For Sr2ZrO4 (I4/mmm), the volume per atom should reach 15.421 Å³, give or take 0.006 Å³. The setting varied is the strain along [110] under uniaxial stress, and each run uses r2SCAN in GPAW 26.7.0. Runs are available only at the following settings: -0.5, 0, +0.5 and +1 %.

A first run at 0 % yields 15.435 Å³.
Going to -0.5 % is the natural next step, because the value is too high and stretching a crystal usually gives it more volume. The run at -0.5 % gives 15.403 Å³.
Here the search runs out of settings. The result for -0.5 % and the result for 0 % sit on either side of 15.421 Å³, but neither is within the tolerance. Of the two, 0 % comes closest with 15.435 Å³. Joining the two results with a straight line reaches 15.421 Å³ near -0.22 %.